## Tuning the lattice parameter a of AlAgS2 (P3m1) through the share of S replaced by Se

This search concerns AlAgS2 (P3m1). We want its lattice parameter a to come to 3.546 Å, within 0.003 Å, by choosing the share of S replaced by Se. Each setting is calculated with r2SCAN in the unnamed plane-wave code. Settings in between cannot be run. The allowed settings are 0, 5.56, 12.5 and 25 %.

The first run is at 25 %. It gives 3.570 Å. The first run used the setting at one end of the range, and its result was too high. Only settings on one side of it are left. The next run uses 12.5 %. It gives 3.545 Å. The tolerance is met. The search took two runs in total.